The question addressed is at which strain along [010] under uniaxial stress the uniaxial stress of CoNiRu2Si8 (Cm) comes to 3.35 GPa, within 0.30 GPa. It is answered with PBEsol calculations in VASP 6.6.1. The available settings are limited to -2, -1, +1 and +2 %.

The first run, at -1 %, gives -1.46 GPa.

The value obtained so far is too low. Since more stretching needs more tensile stress, +1 % was run next, and 1.62 GPa was obtained.

By linear estimate, the target should be reached at about +2.1 %. The next run is therefore made at +2 %, which gives 3.20 GPa.

The tolerance is met, and the search is concluded after three runs.